This search addresses the biaxial strain in the (001) plane at which Mo2Se3S (Pmn2_1) attains a band gap of 1.006 eV (tolerance 0.006 eV), using VASP 6.6.1 at the r2SCAN+D3(BJ) level. Runs could be performed at -2.4, -1.6, -0.8 and 0 % only.

An initial run at 0 % yields 0.927 eV. The value from the first run at an extreme setting was found to be too low, which left settings on one side only. -0.8 % was taken next and gave 0.970 eV. A straight line through the last two runs reaches the target at about -1.47 %. The nearest available setting, -1.6 %, gives 1.009 eV. With this value, the target of 1.006 eV is reached within the tolerance after three runs, and the search was stopped.